Finding a wanted minimum direct gap among crystals that contain indium

I used mBJ in VASP 6.6.1 to find which of 11 crystals that contain indium reaches a minimum direct gap of 3.51 eV. The tolerance was 0.10 eV, and each run covered one candidate. The geometries come from an earlier relaxation with PBE. That is not the method behind the values here. Each candidate's mean atomic mass is already available. I list them below.

```
candidate	mean atomic mass (u)
InCo3SnS2 (R-3m)	68
AlGa4InN6 (P3m1)	42
Sc2Al2InN5 (C2/m)	33
YAlInN3 (I4mm)	45
AlIn3O6 (R3)	47
InCuSe2 (I-42d)	84
Y2Sc3In2N7 (Imm2)	46
AlIn2Cu3O6 (C2/m)	45
InGaZnO4 (R3m)	45
Sc2AlInN4 (P2/m)	36
ScInO3 (P6_3/mmc)	42
```

Earlier results for crystals that contain indium show that those with a higher mean atomic mass mostly have a smaller minimum direct gap. I used that to choose among the candidates. The first candidate is ScInO3. Its minimum direct gap comes out as 4.15 eV. Too high, so I picked AlIn3O6, whose mean atomic mass is higher at 47 u. Its result is 3.47 eV. So this is the crystal that meets 3.51 eV.